**Screening crystals of two elements for a target maximum zone-centre phonon frequency without LO shift**

For 13 crystals of two elements, the maximum zone-centre phonon frequency without LO shift is computed candidate by candidate with PET-MAD-S 1.6+D3(BJ) in UPET 0.3.1 until one reaches 443 cm⁻¹ within 20 cm⁻¹.

From earlier calculations, the candidates have the following bulk moduli:

<table>
<tr><th>candidate</th><th>bulk modulus (GPa)</th></tr>
<tr><td>GaP (wurtzite)</td><td>83</td></tr>
<tr><td>AlSb (wurtzite)</td><td>53</td></tr>
<tr><td>CdTe (wurtzite)</td><td>40</td></tr>
<tr><td>Sb2Se3 (R-3m)</td><td>38</td></tr>
<tr><td>ScN (P6_3/mmc)</td><td>160</td></tr>
<tr><td>AlP (zinc blende)</td><td>82</td></tr>
<tr><td>HgTe (wurtzite)</td><td>42</td></tr>
<tr><td>ZrSe2 (CdI2 type)</td><td>37</td></tr>
<tr><td>ZnO (wurtzite)</td><td>151</td></tr>
<tr><td>B6Sb (R-3m)</td><td>179</td></tr>
<tr><td>SnS2 (CdI2 type)</td><td>40</td></tr>
<tr><td>Sn3N4 (P31c)</td><td>119</td></tr>
<tr><td>SbP5 (Cm)</td><td>28</td></tr>
</table>

For crystals of two elements, a higher maximum zone-centre phonon frequency without LO shift is mostly found together with a higher bulk modulus, according to earlier results. Candidates are chosen accordingly. Initial candidate: SnS2, with 354 cm⁻¹. The value falls short of the target. AlSb, whose bulk modulus is higher at 53 GPa, is calculated next. It gives 332 cm⁻¹. The rule of thumb fails for AlSb, showing that bulk modulus is an incomplete guide. Further candidates are evaluated. Since the value falls short of the target, AlP is chosen next for its higher bulk modulus of 82 GPa. Result: 441 cm⁻¹. This crystal is therefore identified as the one sought, and no further candidates are examined.